Question: which of 13 crystals that contain hafnium has a Fermi velocity of 7.45 ×10⁵ m/s, within 0.20 ×10⁵ m/s? The Fermi velocity is calculated with LDA (VWN) in FLEUR, one candidate at a time. The crystal structures come from an earlier relaxation with PBEsol. The mean atomic mass of each candidate is already known:

```
candidate,mean atomic mass (u)
Hf2MnCo (P4/mmm),117.71
LaHfN2 (P4/mmm),86.35
HfTaCN (R3m),96.36
LuZrHf2 (Pmm2),155.79
Hf2CO (R-3m),96.25
HfWCN (P4/mmm),97.09
Zr3Hf (P-6m2),113.04
HfInCu2 (Heusler),105.10
HfNbN2 (P4/mmm),74.85
HfIn (CsCl type),146.66
Hf3Zn (Pmm2),150.21
HfMoCN (P4/mmm),75.11
HfV (WC type),114.72
```

For crystals that contain hafnium, earlier results indicate that the Fermi velocity is mostly lower where the mean atomic mass is higher. The search uses this to decide which candidate to try.

HfWCN is calculated first. It gives 6.45 ×10⁵ m/s. The result is below the target. LaHfN2 has a lower mean atomic mass (86.35 u) and is tried next. It gives 7.58 ×10⁵ m/s. This is the one that was looked for, with the target of 7.45 ×10⁵ m/s met.